# Biaxial strain in the (111) plane as a means of setting the basal-plane Drude plasma energy of W (bcc)

At which biaxial strain in the (111) plane does the basal-plane Drude plasma energy of W (bcc) attain 7.916 eV, within a tolerance of 0.030 eV? This question is addressed by LDA calculations in VASP. The available runs are restricted to settings of -2, -1, +1 and +2 %.

The first run, at -2 %, gives 8.361 eV. A result that is too high at the outermost setting leaves only one direction open. The subsequent run therefore used -1 %, for which the value was 8.258 eV. A straight line through the last two runs reaches the target at approximately +2.3 %. The nearest available setting, +2 %, gives 7.801 eV. A linear estimate based on the last two runs places the target near +1.2 %. The closest available setting is +1 %, which yields 7.931 eV. The value thus meets the target of 7.916 eV within the stated tolerance, and the search ends here after four runs.

A summary of all runs, arranged in the order in which they were made, is provided below.

| strain (%) | basal-plane Drude plasma energy (eV) |
|---|---|
| -2 | 8.361 |
| -1 | 8.258 |
| 2 | 7.801 |
| 1 | 7.931 |